### Matching a required electron affinity within films with (001) faces

Which of 10 films with (001) faces has an electron affinity of 3.52 eV, to within 0.09 eV? Each candidate is calculated in turn with r2SCAN in VASP 6.6.1. The crystal structures were relaxed beforehand with PBEsol.

Each candidate's band gap is already known from earlier work and is given in the table below.

```
candidate     crystal structure                     film  band gap (eV)
Mg2ZnO3(001)             I4/mmm                    6.3 Å            2.7
YbTe(001)                     –  12 Å, Yb at the surface            1.8
MnWO4(001)                 P2/c                   10.0 Å            1.5
Mg4Sb2O(001)             I4/mmm                   21.6 Å            0.1
BaCl2(001)                 Pnma                    4.7 Å            6.4
SiGeN2O(001)               P2_1                    9.6 Å            3.2
SnO2(001)                rutile                    8.0 Å            1.0
InI(001)                      –  12 Å, In at the surface            1.7
LiGaO2(001)            I4_1/amd                    6.4 Å            1.9
SnTe2(001)                 Pa-3                   14.9 Å            0.4
```

Earlier results for films with (001) faces show that those with a larger band gap mostly have a smaller electron affinity, which guides the choice of candidate.

1. Starting with YbTe(001), the result is 3.23 eV.
2. This is too low, so a crystal with a smaller band gap is tried next: MnWO4(001), whose band gap is 1.5 eV. It gives 4.15 eV.
3. As the result is too high, the search moves to a larger band gap, choosing InI(001) (1.7 eV). This gives 3.52 eV.

With this result the crystal sought has been found, and the search ends.